One at a time, 11 crystals that contain tungsten are calculated with SevenNet-0 in SevenNet until one has a density of 7.2 g/cm³, within 0.4 g/cm³.

For all candidates the mean atomic mass is known beforehand:

| candidate | structure | mean atomic mass (u) |
|---|---|---|
| WSn2 | P6_422 | 140.42 |
| AlW2N3 | Immm | 72.78 |
| VWSi4 | C2/m | 57.85 |
| Sr2CuWO6 | I4/m | 51.86 |
| Cr2WSi6 | C222 | 50.70 |
| TiTaW2 | F-43m | 149.12 |
| ReW3 | Pm-3n | 184.43 |
| Ni2W3 | P4/mmm | 133.78 |
| WMo3C4 | Pmm2 | 64.97 |
| TiW3 | Cmmm | 149.85 |
| TaWC2 | Imm2 | 97.20 |

For crystals that contain tungsten, earlier results link a higher mean atomic mass to a higher density in most cases, which guides the choice of candidate.

The first candidate is TaWC2, with a density of 14.5 g/cm³.

The value is too high, so Cr2WSi6 is tried next for its lower mean atomic mass of 50.70 u. It gives 6.7 g/cm³.

Linear estimate from the last two results: a mean atomic mass of about 53.68 u. Next is Sr2CuWO6, nearest at 51.86 u, giving 6.6 g/cm³.

The result for Sr2CuWO6 moved away from the target, against the rule of thumb, so the mean atomic mass is not all that counts. The search goes on. As the value lies below the target, the search continued with VWSi4, which has a higher mean atomic mass of 57.85 u and gives 7.2 g/cm³.

This is the crystal that was looked for, and the search ends.